The aim is to establish, by GFN1-xTB calculations in tblite, the biaxial strain in the (10-10) plane at which the volume per atom of Al3Ga3SbAs5 (P3m1) equals 24.0 Å³ to within 0.1 Å³. Runs are limited to -3, -1.5, 0, +1.5 and +3 %, and no intermediate settings are available.

At −3 % the result is 22.8 Å³. It is known that stretching a crystal usually gives it more volume. As the present value is too low, the next run uses 0 %, which returns 23.5 Å³. Drawing a straight line through the two most recent results puts the target near +2.1 %. At +1.5 %, the closest available setting, the result is 24.0 Å³. The value falls within tolerance, which concludes the search after three runs.

For reference, all runs are tabulated below in chronological order.

| strain (%) | volume per atom (Å³) |
|---|---|
| −3 | 22.8 |
| 0 | 23.5 |
| 1.5 | 24.0 |